## A target minimum direct gap among crystals that contain scandium

Here the search runs over 8 crystals that contain scandium, seeking a minimum direct gap of 1.14 eV within 0.10 eV. We compute one candidate at a time, with GLLB-SC in GPAW. Before these calculations, the structures were relaxed using rev-vdW-DF2, which is not the method used for the values here.

We already have the mean atomic mass for all candidates. These values are listed here.

```
candidate,mean atomic mass (u)
ScB7N8 (Amm2),14.5
Sc2Ge2S5 (P-3m1),43.9
ScB2N3 (Fmm2),18.1
ScB2N3 (Amm2),18.1
ScGe2SbSe5 (P3m1),78.5
Sc2Ge2Se5 (P-3m1),70.0
Sc2GeSb2Se7 (P-3m1),79.9
Sc2Ge2Te5 (P-3m1),97.0
```

We choose with a rule drawn from earlier results for crystals that contain scandium: a higher mean atomic mass mostly means a smaller minimum direct gap.

We calculate ScB2N3 (Amm2) first and obtain 1.77 eV. The result lies above the target. We therefore move to Sc2Ge2S5, with a higher mean atomic mass of 43.9 u, and obtain 1.55 eV. From a straight line through the last two results, the target should lie at a mean atomic mass of about 92.0 u. Among the remaining crystals, Sc2Ge2Te5 is closest with 97.0 u. Its result is 1.20 eV. With 1.20 eV, Sc2Ge2Te5 meets the target of 1.14 eV, after three runs.